## Screening crystals that contain aluminium for a target formation energy

The search covers 14 crystals that contain aluminium, with a target formation energy of 0.2230 eV/atom and a tolerance of 0.0300 eV/atom. The formation energy of one candidate at a time is calculated with PBEsol in VASP.

Previously calculated values of volume per atom are as follows.

```
candidate,structure,volume per atom (Å³)
AlIn3AsN3,P3m1,16.6
Ti3AlGe,Pm-3m,19.8
Al2Ga2B3As7,I-4m2,18.6
Al4Sb3P,Cm,26.9
Nb6AlPt,Pm-3,16.9
AlInHgSe4,I-4,27.1
Sc3AlO6,R3,10.7
KAl9Co2,P6/mmm,17.4
AlCu2Rh,P4/mmm,12.4
Ti6AlInC2,Pmma,14.5
MnAl2RePb2,P-4m2,19.0
Al2CoNi,P2/m,12.1
Al8Co3Ni5,Pmmm,11.6
CaLiAlHg,F-43m,19.6
```

Earlier results for crystals that contain aluminium show that a larger volume per atom mostly comes with a higher formation energy. This trend guides the choice of candidates.

First, Al2CoNi is calculated. Its formation energy is -0.3276 eV/atom. Since the value falls short of the target, a crystal with a larger volume per atom is chosen next. This is Ti6AlInC2, at 14.5 Å³, which gives -0.6356 eV/atom. The result for Ti6AlInC2 moved away from the target, contrary to the working rule, so the volume per atom does not determine the outcome alone. The search continues. With the result too low, the search turns to a larger volume per atom. CaLiAlHg, with 19.6 Å³, gives -0.3178 eV/atom. Too low. Moving to a larger volume per atom, the next candidate is Ti3AlGe (19.8 Å³), with a result of 0.2521 eV/atom. This crystal therefore meets the criterion, and the search stops after four runs.